# A crystal with a set longitudinal speed of sound among crystals of space group P-4m2

Search among 14 crystals of space group P-4m2 for a longitudinal speed of sound of 9.4 km/s within 0.2 km/s, calculating one candidate at a time with PET-OMat-S in UPET 0.3.1.

The table gives the mean nearest-neighbour distance of each candidate, taken from earlier calculations.

```
candidate	mean nearest-neighbour distance (Å)
MnCoPd3Pt3	2.74
Zn2TeS	2.47
InBP2	2.18
ScAl5N6	1.93
CdZnS2	2.42
MnCo2Ni4Ru	2.52
TiSi3C4	1.92
Y2O3	2.27
SrPdPt	2.94
ZnCdO2	2.07
ScAlN2	1.98
Ga2SbAs	2.57
CuInS2	2.37
MgHgS2	2.50
```

Among crystals of space group P-4m2, a larger mean nearest-neighbour distance has mostly gone with a lower longitudinal speed of sound in earlier results. The choice follows this. The first candidate, Zn2TeS, gives 4.2 km/s. The result is too low, so TiSi3C4 follows, its mean nearest-neighbour distance smaller at 1.92 Å. Result 9.5 km/s. It is within tolerance, so this is the crystal sought.